We search 10 elemental crystals for a longitudinal speed of sound of 2.73 km/s, allowing 0.10 km/s. One candidate at a time is calculated with rev-vdW-DF2 in CP2K 2026.2. Before the search, the volume per atom of each candidate is known from previous calculations, as listed below.

```
candidate,volume per atom (Å³)
Mn (fcc),10.688
Ti (fcc),17.025
Ta (bcc),17.983
Pt (fcc),15.472
C (Ia-3),5.646
Ti (P6/mmm),16.788
Ge (diamond),24.089
W (bcc),15.929
Nb (bcc),18.022
Sr (hcp),55.367
```

Earlier results for elemental crystals show that those with a larger volume per atom mostly have a lower longitudinal speed of sound. This guides the choice of the next candidate.

The calculation for Pt, the first candidate, gives 4.07 km/s. This is too high, so the next candidate has a larger volume per atom: Nb, at 18.022 Å³. It gives 4.97 km/s. The result for Nb moved away from the target, against the rule of thumb. So the volume per atom is not all that counts, and the search goes on. Since the value is too high, a candidate with a larger volume per atom is chosen, namely Ge (24.089 Å³). The calculation gives 4.73 km/s. The value exceeds the target. A crystal with a larger volume per atom is next, Sr with 55.367 Å³, and it gives 2.80 km/s. Its value matches the target of 2.73 km/s within the tolerance, so this is the crystal we were looking for.